Which of 9 films that contain tantalum has a density of states near the Fermi level of 0.6 states/eV per atom, within 0.1 states/eV per atom? The density of states near the Fermi level is calculated with PBEsol in VASP, one candidate at a time. Listed below is the mean nearest-neighbour distance for each candidate, taken from earlier calculations.

```json
[
  {"candidate": "TaN(11-20)", "crystal structure": "–", "film": "7 Å, Ta at the surface", "mean nearest-neighbour distance (Å)": 2.13},
  {"candidate": "TaC(11-20)", "crystal structure": "WC type", "film": "9.1 Å", "mean nearest-neighbour distance (Å)": 2.16},
  {"candidate": "Ta2Nb3B5(001)", "crystal structure": "–", "film": "8 Å, Ta at the surface", "mean nearest-neighbour distance (Å)": 2.07},
  {"candidate": "HfTa2N3(10-10)", "crystal structure": "–", "film": "8 Å, Hf at the surface", "mean nearest-neighbour distance (Å)": 2.16},
  {"candidate": "Ta2NbC3(001)", "crystal structure": "Cmcm", "film": "4.4 Å", "mean nearest-neighbour distance (Å)": 2.14},
  {"candidate": "Ta2Nb3Mo4(10-10)", "crystal structure": "–", "film": "12 Å, Ta at the surface", "mean nearest-neighbour distance (Å)": 2.67},
  {"candidate": "TiTaCN(11-20)", "crystal structure": "R3m", "film": "9.2 Å", "mean nearest-neighbour distance (Å)": 2.09},
  {"candidate": "HfTaIr6(111)", "crystal structure": "–", "film": "9 Å, Ta at the surface", "mean nearest-neighbour distance (Å)": 2.66},
  {"candidate": "Ta2Co9Mo(0001)", "crystal structure": "R-3m", "film": "12.3 Å", "mean nearest-neighbour distance (Å)": 2.45}
]
```

Among films that contain tantalum, earlier results show that a larger mean nearest-neighbour distance mostly goes with a higher density of states near the Fermi level, and the choice follows this.

1. Starting with Ta2NbC3(001) gives 0.4 states/eV per atom.
2. With the value too low, TaC(11-20) is tried next for its larger mean nearest-neighbour distance of 2.16 Å. Result: 0.5 states/eV per atom.

The search ends here, after two runs: this crystal meets the target, 0.6 states/eV per atom.